This part of the data set records a search for the pressure that brings the maximum zone-centre phonon frequency without LO shift of Pd3Se2 (R32) to 219.00 cm⁻¹, to within 2.00 cm⁻¹, using calculations with HSE06 in the unnamed code. Runs can be carried out at 0, 2.5, 5, 7.5 and 10 GPa and at no other settings.

A first calculation at 7.5 GPa returns 246.95 cm⁻¹. The result is too high, but one run cannot show which way the setting should change, so the next calculation is done at 2.5 GPa. It gives 228.76 cm⁻¹.

A straight line through the last two runs reaches the target at about −0.2 GPa. The nearest available setting is 0 GPa, and the run there gives 220.27 cm⁻¹. This is within the tolerance of the target, so the search ended here after three runs.